The aim here is to find the biaxial strain in the (001) plane that gives MgAg2GeTe4 (I-4) a mean nearest-neighbour distance of 2.6665 Å within 0.0006 Å. All calculations were done with PBEsol in GPAW 26.7.0. Only -2.4, -1.6, -0.8 and 0 % can be used as settings.

A first run at 0 % results in 2.6700 Å. The value so far is too high. Since stretching a crystal usually moves its atoms apart, I moved to −0.8 %, which gave 2.6662 Å. This falls within the tolerance, which ends the search after two runs. An interpolation between the runs places exactly 2.6665 Å at about −0.737 %.